Which of 10 crystals of space group P4/mmm that contain platinum has an elastic constant C44 of 64 GPa, within 2 GPa? To find out, I calculated the elastic constant C44 with EAM in LAMMPS for one candidate after another. For reference, this table shows the volume per atom of each candidate from earlier calculations.

\begin{tabular}{lr}
\hline
candidate & volume per atom (Å³) \\
\hline
CoNi6Pt & 11.17 \\
TiAgPt2 & 15.75 \\
Cu2AgPt & 13.66 \\
NiPt2W & 14.49 \\
Co9PdPt2 & 12.00 \\
Co2Ni9Pt & 11.10 \\
Fe6Pd5Pt & 13.26 \\
CoPt & 12.88 \\
FeCo6Pt & 11.50 \\
Fe3Ni4Pt & 11.29 \\
\hline
\end{tabular}

For crystals of space group P4/mmm that contain platinum, the earlier data suggest a pattern: the volume per atom and the elastic constant C44 mostly move in opposite directions. So when I needed a lower elastic constant C44, I looked at candidates with a larger volume per atom.

I calculated NiPt2W first. The result was 81 GPa.

Too high. I picked TiAgPt2 next, with a larger volume per atom of 15.75 Å³, and obtained 65 GPa.

The value is close enough to 64 GPa, so this crystal is the one I wanted, found after two runs.